Screening films that contain tin for a chosen work function

Among 12 films that contain tin, we seek one whose work function is 3.46 eV, to within 0.03 eV. Each candidate is calculated in turn with PBEsol, using VASP. For each candidate, the mean nearest-neighbour distance has already been calculated. The table gives these values.

```
candidate,crystal structure,film,mean nearest-neighbour distance (Å)
NaSnSb(10-10),P6_3mc,14.9 Å,2.97
CuAgSn(001),–,"13 Å, Sn at the surface",2.69
Si2GeSnC2(010),Cm,5.2 Å,1.98
CoAg2Sn(110),F-43m,9.0 Å,2.67
Zn3Sn3Sb4As2(001),–,"14 Å, As at the surface",2.79
SnP(110),I4mm,8.1 Å,2.62
AlSnBrN2(100),I-4m2,7.4 Å,2.00
NaSn2(100),Fmmm,7.0 Å,3.13
Cu2AgSn(100),Pmmn,8.8 Å,2.62
PtSn(11-20),NiAs type,4.1 Å,2.69
Ni3Ag2Sn2(001),C2/m,10.0 Å,2.51
IrSn4(001),Ccce,9.5 Å,2.64
```

The choice is guided by a tendency seen in earlier results for films that contain tin: a larger mean nearest-neighbour distance mostly goes with a smaller work function.

1. The search starts at Zn3Sn3Sb4As2(001), whose calculated work function is 4.99 eV.
2. Since the value is too high, the next candidate should have a larger mean nearest-neighbour distance. We choose NaSn2(100) (3.13 Å), which gives 3.47 eV.

This meets the requirement, and the search is complete after two runs.